# Thickness of a film with (100) faces as a handle on the band gap of K2S3 (Cmc2_1)

Let's find, for K2S3 (Cmc2_1), the thickness of a film with (100) faces at which the band gap is 1.752 eV, allowing 0.020 eV either way. The calculations are done with PBE in Quantum ESPRESSO. Our options for the calculation are 3.7, 7.3, 11 and 14.7 Å. Any answer has to be one of these.

Starting with 14.7 Å, the result is 1.302 eV.

Look at where we started: an end of the range, and the value was already too low. Only one direction is left, so we go to 11 Å, which gives 1.361 eV.

The last step helped, but only partly, so we push on to 3.7 Å and get 1.765 eV.

Here the result is inside the tolerance, and the search is done after three runs.

All the runs just described are collected below, in the order they were carried out.

| thickness (Å) | band gap (eV) |
|---|---|
| 14.7 | 1.302 |
| 11 | 1.361 |
| 3.7 | 1.765 |